To see at which biaxial strain in the (110) plane NaI (rock salt) attains a mean nearest-neighbour distance of 3.2027 Å, within 0.0005 Å, we run a sequence of calculations with PBEsol in VASP 6.6.1. The calculations are limited to a fixed set of settings, namely 0, +0.8, +1.6 and +2.4 %, and no values in between are available.

Starting at 0 %, we find 3.1962 Å.

The value so far is too low. Since stretching a crystal usually moves its atoms apart, the next setting should lie on the side this indicates, and so we take +0.8 %, which gives 3.1990 Å.

If we draw a straight line through the last two points, it meets the target near +1.86 %. We take +1.6 %, the closest setting we have, and obtain 3.2026 Å.

That meets the tolerance, and we can stop after three runs.